Search over shear strain ε_xy for a prescribed band gap of C (diamond)

Using the unnamed code with PBE, we determined which shear strain ε_xy brings the band gap of C (diamond) to 3.99 eV, allowing a deviation of 0.01 eV. Runs are available at 0, +0.29, +0.57, +0.86, +1.14, +1.43, +1.71 and +2 % and at no other settings.

A calculation at 0 % gives a value of 4.13 eV. Since the first run was made at an extreme setting and the value obtained was too high, the remaining settings all lie on one side. Of these, +0.86 % is the next, and it gives 4.07 eV. The last two values, joined by a straight line, point to about +2.01 %. Since +2 % is the closest available setting, it was used next and gives 3.89 eV. A straight line through the last two runs reaches the target at about +1.37 %. The nearest available setting is +1.43 %, which gives 3.99 eV. This meets the target within the tolerance, and the search is therefore complete.